# Adjusting the pressure to obtain a target lattice parameter c for Zr (hcp)

To locate the pressure giving a lattice parameter c of 5.0832 Å (within 0.0040 Å) for Zr (hcp), a series of PET-OMAD-S calculations was run in UPET. The grid of settings comprised 0, 2, 4 and 6 GPa only.

A first calculation was made at 0 GPa and gave 5.1105 Å. The run so far had given a value that was too high. The next setting, 2 GPa, was taken on the side indicated because pressure usually shortens the lattice parameters. It yielded 5.0836 Å. The value was within the tolerance, and the search was complete after two runs.